A search among films that contain magnesium for a crystal with a given work function

This search looks among 11 films that contain magnesium for one whose work function is 3.966 eV within 0.060 eV, calculating candidates one by one with r2SCAN in VASP 6.6.1.

The candidates and their mean nearest-neighbour distances, known from earlier calculations, are listed below.

```
candidate       crystal structure    film  mean nearest-neighbour distance (Å)
MgAg3(111)             Cu3Au type   7.1 Å                               2.9057
MgGaAu2(10-10)           P6_3/mmc  11.4 Å                               2.6387
Mg2Sc(10-10)             P6_3/mmc   5.5 Å                               3.1144
Mg2Pb(10-10)            CdI2 type   8.8 Å                               3.0262
MgZn2(001)                   C2/c   4.8 Å                               2.7386
LiMgPdSn(110)               F-43m   4.5 Å                               2.6850
MgReN2(11-20)            P6_3/mmc   5.8 Å                               2.0105
MgAlPt2(001)                 P2_1  14.9 Å                               2.5659
MgZn2CdO4(010)               Amm2   4.0 Å                               1.9402
MgSc2Ga2(100)              P4/mbm  10.8 Å                               2.7328
MgZnCdO3(100)              P2_1/m  11.0 Å                               2.0867
```

For films that contain magnesium, earlier results indicate that the work function is mostly smaller where the mean nearest-neighbour distance is larger, and the search made use of this.

The first calculation, for MgAlPt2(001), yields 4.068 eV. This is too high, so a crystal with a larger mean nearest-neighbour distance comes next: MgGaAu2(10-10), whose mean nearest-neighbour distance is 2.6387 Å. It gives 4.207 eV. Against the rule of thumb, the step to MgGaAu2(10-10) moved the result away from the target. The mean nearest-neighbour distance is therefore not all that matters, and we carry on. Since the result lies above the target, we turn to a crystal with a larger mean nearest-neighbour distance, namely MgZn2(001) (2.7386 Å), which yields 3.946 eV. The search thus ends with this crystal as the one that was sought.